**Finding the strain along [1-100] under uniaxial stress that gives Ga5AsP4 (R3m) a chosen volume per atom**

At which strain along [1-100] under uniaxial stress does the volume per atom of Ga5AsP4 (R3m) reach 21.20 Å³, within 0.02 Å³? Calculations with SevenNet-l3i5 in SevenNet answer this. Runs are possible at -1.6, -0.8, 0, +0.8 and +1.6 %, and not at any setting in between.

The result of the first run, at 0 %, is 21.35 Å³. Here the value is too high, and stretching a crystal usually gives it more volume. This points to −0.8 % as the next setting, which yields 21.27 Å³. A straight line through the last two runs reaches the target at about −1.50 %. The nearest available setting is −1.6 %, which gives 21.19 Å³. This is close enough to the target to fall within the tolerance, and the search finishes with three runs.